Which of 13 crystals of space group R3 that contain oxygen has a volume per atom of 13.810 Å³, within 0.100 Å³? To answer this, we calculate the volume per atom with PBEsol in SIESTA 5.4.2, one candidate at a time. The mean atomic mass is already known for every candidate and is listed in the table below.

```
candidate   mean atomic mass (u)
MnFeBiSbO6                 53.75
MgTi2NiO6                  27.47
InCuGe2O6                  41.96
ScAl2RuO6                  29.60
Sc3InO6                    34.57
Sc3BiO6                    43.98
Zn2SiSnO6                  37.35
ScFe2RuO6                  35.37
LiAgBi2O6                  62.88
Li2ZrMoO6                  29.70
Li2TaSbO6                  41.26
Li2MoSnO6                  32.45
ScAlIn2O6                  39.76
```

The choice is guided by earlier results for crystals of space group R3 that contain oxygen. In these, a higher mean atomic mass mostly comes with a larger volume per atom.

We begin with ScAlIn2O6. Its volume per atom comes out as 11.448 Å³.

That is too low, so the next candidate should have a higher mean atomic mass: LiAgBi2O6, at 62.88 u. It gives 13.779 Å³.

Since the result lies within the tolerance of the target, this is the crystal we were searching for.